For Ba2YCu3O7 (Pmmm), the volume per atom depends on the biaxial strain in the (010) plane. The search seeks a volume per atom of 13.497 Å³, within 0.030 Å³. The calculations use SevenNet 0.13.0 with SevenNet-0. The possible settings are -4.5, -3, -1.5 and 0 %. Values between them were not calculated.

The first run is made at 0 %. The result is 13.725 Å³.

So far the value was too high. The search moved to -3 % because stretching a crystal usually gives it more volume. This run gave 13.259 Å³.

A linear estimate from the last two runs puts the target near -1.5 %. The closest setting is -1.5 %, which gives 13.484 Å³.

This is within the tolerance, and the search ended.

Each run described above is listed below. The rows follow the order of the runs.

| strain (%) | volume per atom (Å³) |
|---|---|
| 0 | 13.725 |
| -3 | 13.259 |
| -1.5 | 13.484 |